### A search over the biaxial strain in the (010) plane for the volume per atom of GeSnTe2 (Pmn2_1)

This section determines the biaxial strain in the (010) plane for which GeSnTe2 (Pmn2_1) attains a volume per atom of 32.413 Å³, to within 0.060 Å³, using rVV10 calculations in the unnamed code. For this question, the available settings are -0.8, 0, +0.8 and +1.6 %. Runs at any setting in between cannot be made.

Starting at 0 %, the calculation returns 31.994 Å³. Stretching a crystal usually gives it more volume, as is known from physics. With the current value too low, this fixes the side on which the next setting lies, and +0.8 % was therefore run. Its result was 32.375 Å³. With this result the target of 32.413 Å³ is met within the tolerance, and the search ends.